Problem: at which strain along [001] under uniaxial stress does the transverse strain of CuAg (P2_1/m) reach -0.21 %, within 0.06 %? We answer this with calculations using r2SCAN in VASP 6.6.1. Runs are possible only at the settings -1.5, -0.75, +0.75 and +1.5 %.

The first run is at +1.5 %. It gives -0.53 %. Physics helps here: a crystal that is stretched in one direction usually shrinks across it. The current value is too low. So we move to +0.75 %. Its result is -0.25 %. This is within the tolerance. The search ends here.